# Screening crystals that contain zinc for a target band gap

Which crystal should we pick? The candidates are 12 crystals that contain zinc. The goal is a band gap of 4.9 eV, within 0.1 eV. We compute the band gap of each candidate separately, with r2SCAN+rVV10 in VASP. All structures had already been relaxed with LDA. The calculations here used those structures.

Each candidate's mean atomic mass is known in advance. The table gives it:

\begin{tabular}{lr}
\hline
candidate & mean atomic mass (u) \\
\hline
ZnAl2O4 (spinel) & 26 \\
MnZn2Ni (P4/mmm) & 61 \\
Zn4WO7 (F-43m) & 46 \\
MgZn4CdS6 (R3m) & 49 \\
Zn4SO7 (F-43m) & 34 \\
Zn4TeO7 (F-43m) & 42 \\
Sc2ZnO4 (spinel) & 31 \\
Zn2AsBr (R3m) & 71 \\
Mn6ZnGaN2 (Fm-3m) & 49 \\
ZnO (P4\_2/mnm) & 41 \\
Li2Zn4PdPt (R-3m) & 72 \\
Zn3Cd2Se2S3 (R3m) & 68 \\
\hline
\end{tabular}

We can use a trend seen in crystals that contain zinc. Those with a higher mean atomic mass mostly have a smaller band gap.

We start with Zn3Cd2Se2S3. The result is 1.7 eV. Since the value is too low, a crystal with a lower mean atomic mass is chosen next. This is ZnO, with 41 u, and it gives 1.2 eV. The result for ZnO moved away from the target. This goes against the rule of thumb. So the mean atomic mass is not all that counts. We carry on. With the result below the target, the search moved to Sc2ZnO4, whose mean atomic mass is lower at 31 u, and obtained 3.7 eV. A linear estimate from the last two results points to a mean atomic mass near 26 u. The closest remaining candidate is ZnAl2O4, with 26 u. Its result is 4.9 eV. This crystal is the one we were looking for.